It is to be determined at which strain along [001] under uniaxial stress the volume per atom of SrCa3Hg2Sn2 (P-4m2) is 29.030 Å³, with a tolerance of 0.040 Å³. PET-MAD-S 1.6 calculations in UPET are used for this. The choice of setting is confined to -1.5, 0, +1.5 and +3 %, as runs cannot be performed anywhere else.

A first run was made at +3 %, giving 29.623 Å³. It is known that stretching a crystal usually gives it more volume. As the current value is too high, 0 % is chosen for the next run, and a value of 29.020 Å³ is obtained. The result lies within the tolerance of the target, and no further runs are made. In total, two runs were required. From interpolation between the runs, exactly 29.030 Å³ is estimated to occur at about +0.05 %.